### Which of the crystals that contain vanadium reaches the wanted Debye temperature

Among 13 crystals that contain vanadium, the one with a Debye temperature of 487 K, within 10 K, was sought by calculating one candidate after another with SevenNet-l3i5 in SevenNet. Earlier calculations give the mean nearest-neighbour distance of every candidate, and these values are collected in the following table.

```
candidate    structure  mean nearest-neighbour distance (Å)
Hf3V3Al6C10      P-3m1                               2.0752
HfVO4           I4_1md                               1.9561
TiV3Pd4Si4          Pm                               2.4440
VWN                R3m                               2.0574
Ti3V3Si2C4        P3m1                               2.1553
HfVNi2          P4/mmm                               2.5876
HfV2C3           P-3m1                               2.1380
Ta2VN3             R32                               2.1903
VCo2PtSi2       P2_1/m                               2.3463
TiVMnFe           P4mm                               2.5039
VWCN              P3m1                               2.1262
TaVN2             Imm2                               2.1417
HfVSiC             R3m                               2.2436
```

The choice of candidates was guided by a trend seen earlier for crystals that contain vanadium: where the mean nearest-neighbour distance is larger, the Debye temperature is mostly lower.

1. The first candidate is HfVO4, whose Debye temperature comes out as 498 K.
2. Being too high, the result leads to Hf3V3Al6C10, a candidate with a larger mean nearest-neighbour distance of 2.0752 Å. Its calculation gives 636 K.
3. The value for Hf3V3Al6C10 runs counter to the rule of thumb and moves away from the target, so the mean nearest-neighbour distance alone does not settle the matter, and the search continues. Since the result lies above the target, the next candidate has a larger mean nearest-neighbour distance. It is HfVSiC, at 2.2436 Å, and it gives 420 K.
4. From a straight line through the last two results, the target should lie at a mean nearest-neighbour distance of about 2.1914 Å. Among the remaining crystals, Ta2VN3, at 2.1903 Å, is closest and gives 492 K.

That matches 487 K within the tolerance, so this crystal is the one being looked for.